Locating a prescribed minimum optical phonon frequency within crystals of space group C2

Among 11 crystals of space group C2, the search looks for a minimum optical phonon frequency of 57 cm⁻¹, allowing 2 cm⁻¹. Each candidate is calculated separately with PET-OMat-S in UPET. Previous calculations provide the following bulk modulus for the candidates.

```
candidate    bulk modulus (GPa)
HfTi3Si4Ge4               121.3
Mg3Zn3In4N8                64.5
In2Cu2SeS3                 61.2
Al2Cu2Te3S                 56.1
MnCrP8                    124.0
Cd4Sb6ICl                  20.8
Cu3Pd7                    154.2
Ga2In4SbAs5                48.8
Co4Ag                     149.2
Hf3Ge3N8                  121.2
LuSbAs                     68.3
```

For crystals of space group C2, earlier results link a higher bulk modulus to a higher minimum optical phonon frequency in most cases. Candidates are chosen with this in mind.

The calculation for In2Cu2SeS3 comes first and yields 62 cm⁻¹. Above target, so the next candidate is Al2Cu2Te3S, with a lower bulk modulus of 56.1 GPa. It gives 55 cm⁻¹. The crystal meets the criterion, so no further candidate is needed. Total: two runs.